This search identifies, among 13 crystals of space group F-43m, a crystal whose Fermi velocity equals 9.66 ×10⁵ m/s within 0.40 ×10⁵ m/s, calculating one candidate at a time (PBEsol, VASP 6.6.1). From earlier calculations, the candidates have the following mean nearest-neighbour distances:

| candidate | mean nearest-neighbour distance (Å) |
|---|---|
| MnNiRhGe | 2.5452 |
| Li2TlAu | 2.8287 |
| MgZnAgPb | 2.9888 |
| FeCoNi2 | 2.4029 |
| MgZrGaRu | 2.7835 |
| LiZnPtSn | 2.7285 |
| Co2NiSn | 2.5355 |
| NiAu2Sn | 2.7780 |
| MnFeCoSn | 2.5465 |
| MgAgPdSn | 2.8324 |
| InCd2Ag | 3.0006 |
| ZnCoRuGe | 2.5218 |
| TiCu2Ag | 2.6230 |

Guided by earlier results, in which crystals of space group F-43m with a larger mean nearest-neighbour distance mostly show a higher Fermi velocity, the search proceeds accordingly.

1. The first candidate, ZnCoRuGe, gives 5.42 ×10⁵ m/s.
2. Too low. A larger mean nearest-neighbour distance is needed, so LiZnPtSn (mean nearest-neighbour distance 2.7285 Å) is calculated, giving 9.86 ×10⁵ m/s.

With this result, the crystal matching 9.66 ×10⁵ m/s is found.